Using r2SCAN+D3(BJ) in GPAW 26.7.0, we searched for the biaxial strain in the (10-10) plane giving a strain normal to the plane of 0.34 % for Al2Ga6TeSe7 (P3m1), to within 0.04 %. Only the settings -1, -0.5, +0.5 and +1 % were accessible to the calculations.

We started at +1 %, which gave -0.35 %. Because a crystal that is stretched in a plane usually gets thinner across it, and the value so far was too low, we moved to -0.5 %. It gave 0.18 %.

A straight line through the last two runs reached the target at about -0.95 %. The nearest available setting was -1 %, which gave 0.37 %. It was within the tolerance, so the search stopped there.